Target: a volume per atom of 22.52 Å³ ± 0.03 Å³ for HfTi3Se8 (C2/m). The setting varied is pressure, and each run is an r2SCAN calculation in VASP. The available settings are limited to 0, 0.5, 1, 1.5 and 2 GPa.

At 2 GPa, the starting point, the result is 22.02 Å³. The current value is too low, and pressure lowers the volume per atom. The search therefore continued with 1.5 GPa, which produced 22.18 Å³. The last two runs, joined by a straight line, point to about 0.44 GPa. Taking the nearest available setting, 0.5 GPa, gives 22.53 Å³. As this is close enough to the target of 22.52 Å³, no further runs were needed.